Finding the pressure at which the lattice parameter c of BaAl2SnO6 (P4/mmm) is 7.3063 Å, within 0.0070 Å, took several r2SCAN calculations in GPAW, which I describe below. Bear in mind that the calculations can be set up at 0, 4, 8 and 12 GPa and at no other settings.

The first run, at 0 GPa, gave 7.3972 Å. Since the value was too high and pressure usually shortens the lattice parameters, the sensible next step was 8 GPa. It gave 7.3036 Å. Since this lies within the tolerance, the search was complete after two runs.